The goal is a mean nearest-neighbour distance of 2.401 Å, within 0.001 Å, for Si5Ge3 (P3m1), and the setting we vary is the shear strain between [1-100] and [11-20]. All runs use PBE in GPAW 26.7.0. The calculations can only be carried out at 0, +1.8, +3.6 and +5.4 %, so the answer has to come from among these settings.

Starting from 0 %, the result is 2.405 Å. The first run used the setting at the very end of the range, and its result came out too high. That leaves only the settings on one side of it, so the next run used +1.8 %, which gave 2.400 Å. This meets the tolerance, and the search is finished. If we interpolate between the runs, the value would be exactly 2.401 Å at roughly +1.44 %.